# Screening crystals of four elements for a given volume per atom

Among 11 crystals of four elements, a crystal with a volume per atom of 15.7 Å³ is sought, with a tolerance of 0.5 Å³. Each candidate is calculated in turn, using PBEsol in VASP 6.6.1.

The table below gives the known mean atomic mass for every candidate.

```
candidate    structure  mean atomic mass (u)
LaPt2GePb         Pmm2                161.78
ZnCdCu2Ag2        Imm2                 86.77
Ga2In3As3P2       Imm2                 77.06
ZnPb2SeS2        P-3m1                103.81
Al2Ga2AsN3          Cm                 38.79
TiNbV2O8          P2/m                 30.89
Cd3BiAs2P        P-6m2                103.86
Ta3Nb3P4C2       P-3m1                 80.79
In2Au2SnSb        Amm2                144.01
BaSrV2O6        P4/mmm                 42.28
CaMgSO             R3m                 28.11
```

The choice of candidates rests on earlier results for crystals of four elements. In these, the volume per atom is mostly larger where the mean atomic mass is higher. The first calculation is for In2Au2SnSb. It yields a volume per atom of 24.3 Å³. Since the result is too high, Ta3Nb3P4C2 is chosen next for its lower mean atomic mass of 80.79 u. It yields 14.2 Å³. A straight line through the last two results puts the target at a mean atomic mass of about 90.18 u. Of the crystals left, ZnCdCu2Ag2 comes nearest (86.77 u) and gives 15.8 Å³. With this result, the target of 15.7 Å³ is met within the tolerance. The crystal sought has thus been found.